The mean nearest-neighbour distance of SiGe3O8 (P2/m) is to reach 1.8840 Å, within 0.0050 Å, by choice of the share of Ge replaced by Sn. Runs use PBEsol in GPAW. Runs are possible only at the following settings: 0, 33.3, 66.7 and 100 %.

The first run, at 0 %, gives 1.8459 Å. The result of the first run, made at an end of the range, is too low. Only settings on one side are left, and 33.3 % comes next, giving 1.8702 Å. Taking the last two runs as a straight line, the target falls at about 52 %. The closest setting available, 66.7 %, yields 1.8865 Å. This is within the tolerance. The search is complete after three runs.

The table below gives every run in order of execution.

| share replaced (%) | mean nearest-neighbour distance (Å) |
|---|---|
| 0 | 1.8459 |
| 33.3 | 1.8702 |
| 66.7 | 1.8865 |